Goal: an elastic constant C44 of 244 GPa, within 7 GPa. Candidates: 10 crystals of space group P-3m1. Method: PET-OMat-S in UPET, one candidate per run. Here is the mean nearest-neighbour distance for each candidate, taken from earlier calculations.

```
candidate,mean nearest-neighbour distance (Å)
Cr4WMo3N8,2.082
CaMg2P2,2.664
Cs2MnCoI6,3.090
NaLiHg2Te2,3.135
TiAl2Ru3,2.610
Ti2RuC2N,2.139
AlIn2Sb3,2.963
CaMg2As2,2.751
CaMg2N2,2.228
Hf4BS2N,2.396
```

We use a trend from earlier results. In crystals of space group P-3m1, the elastic constant C44 is mostly lower when the mean nearest-neighbour distance is larger.

1. The search begins with TiAl2Ru3, which gives 88 GPa.
2. Since the result is too low, we choose a crystal with a smaller mean nearest-neighbour distance. This is Cr4WMo3N8, at 2.082 Å. Its result is 249 GPa.

The result is within the tolerance of the target. We have found the crystal.